Finding the thickness of a film with (001) faces at which Fe (bcc) reaches a target mean nearest-neighbour distance

Here the thickness of a film with (001) faces is varied until the mean nearest-neighbour distance of Fe (bcc) comes to 2.447 Å, allowing 0.001 Å either way. Each run is a PET-OMat-S calculation in UPET 0.3.1. Of all the settings one might want, only 4.3, 5.7, 7.1 and 8.5 Å can actually be computed.

Starting at 7.1 Å, the calculation gives 2.453 Å.

That is too high, and from one run alone it is not clear which way to go, so a second run is made at 5.7 Å. It gives 2.447 Å.

This result is close enough to 2.447 Å, and the search ends after two runs.